The task is to find, among 10 crystals that contain antimony, a crystal with a shear modulus of 28.4 GPa within 1.0 GPa. We calculate one candidate after another with PET-MAD-S 1.6, using UPET.

Earlier calculations supply the mean nearest-neighbour distance for all candidates, and I list them here.

```
candidate,structure,mean nearest-neighbour distance (Å)
Ga6BSb7,R3m,2.57
Tl3SbTe3,R3m,3.05
In5Sb4As,I-4m2,2.78
SrSbBr,Fdd2,3.04
Al3GaSb4,P-43m,2.67
Al3GaSb4,Pm,2.67
AlGa2InBiSbAs2,Pm,2.54
CsSbSe2,P2/c,2.82
B5SbP4,Imm2,1.98
Mg3SbAs,P2/m,2.73
```

For crystals that contain antimony, earlier results link a larger mean nearest-neighbour distance to a lower shear modulus in most cases, and this guides the choice.

1. The first candidate is SrSbBr, and its shear modulus is 7.7 GPa.
2. Because the result is too low, we move to a smaller mean nearest-neighbour distance and choose CsSbSe2 (2.82 Å). Its result is 4.0 GPa.
3. Instead of approaching the target, the result for CsSbSe2 moves away from it. So the mean nearest-neighbour distance is only part of the picture, and we carry on. With the result below the target, we turn to a smaller mean nearest-neighbour distance. The candidate Al3GaSb4 (Pm) has a mean nearest-neighbour distance of 2.67 Å and gives 28.1 GPa.

The result falls within the tolerance, so this is the crystal the search is after.